The question is at which biaxial strain in the (001) plane the density of Sr2ZrO4 (I4/mmm) reaches 5.305 g/cm³, within 0.020 g/cm³. Calculations with r2SCAN in GPAW answer it. Runs are available only at -4.5, -3, -1.5 and 0 %.

The first run, at 0 %, gives 5.078 g/cm³.

The last result was too low. The next setting was chosen on the side indicated by a known effect. That effect is that stretching a crystal usually lowers its density. With -3 %, the value is 5.294 g/cm³.

This value lies close enough to the target of 5.305 g/cm³. The search is complete.